Finding the biaxial strain in its plane at which ZnCdCl4 (single layer) reaches a target minimum direct gap

Calculations with HSE06@PBE in GPAW 26.7.0 are used to find the biaxial strain in its plane that brings the minimum direct gap of ZnCdCl4 (single layer) to 5.353 eV, within 0.009 eV. All structures used here had first been relaxed with PBE. Calculations can be done at 0, +1, +2 and +3 % and at no other setting.

Starting at 0 %, the result is 5.396 eV.

A value that is too high at the outermost setting leaves a single direction open. The search therefore continues with +1 % and obtains 5.350 eV.

The result lies close enough to 5.353 eV, so the search stops after two runs.